Finding a crystal with a given surface energy among films that contain tin

The question is which of 14 films that contain tin has a surface energy of 1.542 J/m², within 0.040 J/m². It is answered by calculating the surface energy of the candidates one by one, with LDA in the unnamed plane-wave code. Earlier calculations have provided the mean nearest-neighbour distance of all candidates. They are collected in the following table.

```
candidate           crystal structure    film  mean nearest-neighbour distance (Å)
MgSnTeS(11-20)                    R3m  18.3 Å                                2.656
MoSn2(0001)                    P6_222   9.8 Å                                2.739
MgSnN2(11-20)                     R3m   6.7 Å                                1.989
Cu2AgSn(010)                   P2_1/m   6.5 Å                                2.603
La3Sn7(100)                      Cmmm   6.8 Å                                3.151
CdSnTe2(11-20)                   R-3m   4.3 Å                                2.788
Si3Ge3Sn2C2(11-20)                R3m   3.7 Å                                2.093
Sr2HfSnO6(100)                   I4/m   8.5 Å                                2.085
Si3GeSnC3(11-20)                 P3m1   6.7 Å                                1.918
SnSiO4(010)                      Cmmm   9.6 Å                                1.831
SiSn2C(11-20)                     R3m   7.7 Å                                2.098
NiAuSn8(010)                     C222  11.4 Å                                2.657
Cu2SnS3(010)                       Cc  16.9 Å                                2.255
Ni3Sn2Sb2(001)                   C2/m  10.1 Å                                2.498
```

Earlier results for films that contain tin show that those with a larger mean nearest-neighbour distance mostly have a lower surface energy. This is used to guide the choice of the next candidate. To begin with, the surface energy of SiSn2C(11-20) is calculated. It is 0.762 J/m². This result is too low, so a crystal with a smaller mean nearest-neighbour distance is chosen next: SnSiO4(010), whose mean nearest-neighbour distance is 1.831 Å. It gives 1.566 J/m². With this crystal the target is reached, so no further candidates need to be calculated.